Strain along [001] under uniaxial stress and the transverse strain of CdSnSe2 (P4/mmm)

For CdSnSe2 (P4/mmm), the strain along [001] under uniaxial stress is sought at which the transverse strain equals -0.418 %, with a tolerance of 0.040 %. The values are obtained from calculations with r2SCAN in GPAW. For this purpose, computations are limited to the values -2.4, -1.2, +1.2 and +2.4 %.

The search begins at -1.2 %, where the result is 0.215 %.

It is known that a crystal that is stretched in one direction usually shrinks across it. As the value at this stage is too high, the search proceeds to +2.4 %, which gives -0.408 %. This value lies within the tolerance, and the search concludes.